# InPd3 (Cu3Au type): reaching a target lattice parameter a by varying the share of In replaced by Pb

The question here is at which share of In replaced by Pb the lattice parameter a of InPd3 (Cu3Au type) comes to 4.0612 Å, to within 0.0040 Å. Calculations with r2SCAN in VASP are used to find it. The settings open to us are limited to 0, 25, 50, 75 and 100 %, so only these can be considered.

A first run at 100 % gives a value of 4.0775 Å. Too high at the first, end-of-range setting. That leaves settings on one side only. The next, 75 %, gives 4.0603 Å. With this, the target of 4.0612 Å is met within the tolerance, and we stop. Between the runs, a value of exactly 4.0612 Å would be expected at roughly 76.3 %.